This search covers 8 single layers. The target electron affinity is 1.46 eV, within 0.10 eV. Candidates are calculated one after the other with revPBE+D3(BJ) in VASP. Earlier calculations give the mean nearest-neighbour distance of each candidate. The table lists them.

```
candidate  mean nearest-neighbour distance (Å)
Sb2PICl2                                 2.656
AlN                                      1.804
Sb2TeSe2                                 2.862
BiSbTeSe2                                2.891
BN                                       1.451
PbI2                                     3.243
Si2CO2                                   1.719
AlB2N3                                   1.524
```

Earlier data on single layers: mean nearest-neighbour distance and electron affinity mostly rise together. So a larger mean nearest-neighbour distance points to a larger electron affinity. This guides the selection.

The search starts with PbI2. Result: 3.52 eV.

This is too high. The next choice is AlN, whose mean nearest-neighbour distance is smaller, at 1.804 Å. It gives 2.25 eV.

The result is too high. Next is a crystal with a smaller mean nearest-neighbour distance: BN, with 1.451 Å. It gives 1.09 eV.

A straight line through the last two results puts the target at a mean nearest-neighbour distance of about 1.564 Å. Of the candidates left, AlB2N3 comes nearest with 1.524 Å, and it gives 1.51 eV.

AlB2N3 gives 1.51 eV. This meets the target of 1.46 eV, after four runs.